**Matching a target change in volume per atom within a set of point defects in crystals that contain oxygen**

Here we search for a change in volume per atom of 15.4 %, within 0.7 %, among 9 point defects in crystals that contain oxygen. Candidates are calculated one at a time with WC in Quantum ESPRESSO. We start from the distance to the site's neighbours of each candidate, which earlier calculations provide. The values are collected below.

| candidate | crystal structure | defect | mean distance to neighbours (Å) |
|---|---|---|---|
| SrTiO3 | cubic perovskite | Ni-doped, cell of 40 atoms | 1.90 |
| MgSiO3 | Imm2 | 25% Al | 1.89 |
| Ba2PbO4 | I4/mmm | 25% Cl | 2.61 |
| BaSrTi2O6 | Amm2 | 16.7% P | 2.52 |
| GaInO3 | P6_3/mmc | 25% Ge | 1.95 |
| SiO2 | P4_12_12 | 25% Fe | 1.77 |
| KLaTi2O6 | P4/mmm | 16.7% N | 2.02 |
| LaAlO3 | R-3c | 25% Ni | 1.94 |
| MgAlGaO4 | R3m | 25% N | 2.04 |

Earlier results for point defects in crystals that contain oxygen show that those with a larger distance to the site's neighbours mostly have a larger change in volume per atom. We use this to guide the choice.

Our first run is for KLaTi2O6 with 16.7% N, which gives 1.8 %. Since we are below the target, we move to a larger distance to the site's neighbours and try BaSrTi2O6 with 16.7% P, with a distance to the site's neighbours of 2.52 Å. This gives 17.8 %. Too high. Next is MgAlGaO4 with 25% N, whose distance to the site's neighbours is smaller, at 2.04 Å. Its result is 3.4 %. This is where the search stops without a match. Going by the results so far and the rule we used to pick candidates, the crystal we want should have a distance to the site's neighbours between 2.04 Å and 2.52 Å. None of the untried candidates falls in that window. The closest we got was BaSrTi2O6 with 16.7% P, with 17.8 %.